Finding the wanted maximum zone-centre phonon frequency without LO shift among crystals that contain arsenic

I search 15 crystals that contain arsenic for a maximum zone-centre phonon frequency without LO shift of 862.59 cm⁻¹, within 20.00 cm⁻¹. Each candidate gets its own r2SCAN calculation in the unnamed plane-wave code. We already have the mean nearest-neighbour distance for every candidate from earlier calculations. They are:

| candidate | structure | mean nearest-neighbour distance (Å) |
|---|---|---|
| AlCuPbAs2 | Pmmm | 2.6311 |
| Ga5SbAs4 | Imm2 | 2.4707 |
| Al3AsPN | P3m1 | 2.1573 |
| InBAs2 | R3m | 2.2306 |
| Ga3As2P | Imm2 | 2.3932 |
| Ga2In2Bi3As | Pmm2 | 2.7168 |
| Al4SbAsP2 | Cm | 2.4212 |
| Mo2AsN | P-6m2 | 2.2951 |
| FeAsI | Pmn2_1 | 2.4408 |
| LaAsO4 | I4_1/amd | 1.8194 |
| Sr3Si2As4 | C2/c | 2.6144 |
| AlGaIn2AsN3 | Cm | 2.0645 |
| Al2Ga3InAs6 | P31m | 2.4665 |
| Ga2In4Sb3As3 | P3m1 | 2.6432 |
| NaMgAs | P4/nmm | 2.7740 |

The choice follows a trend from earlier results for crystals that contain arsenic: a larger mean nearest-neighbour distance mostly comes with a lower maximum zone-centre phonon frequency without LO shift.

I start with InBAs2, which gives 634.48 cm⁻¹.

Too low, so I move to a smaller mean nearest-neighbour distance. AlGaIn2AsN3 has 2.0645 Å and comes out at 651.95 cm⁻¹.

Since the result lies below the target, I pick LaAsO4, whose mean nearest-neighbour distance is smaller at 1.8194 Å. It gives 854.39 cm⁻¹.

That is within the tolerance, so this is the crystal the search was for.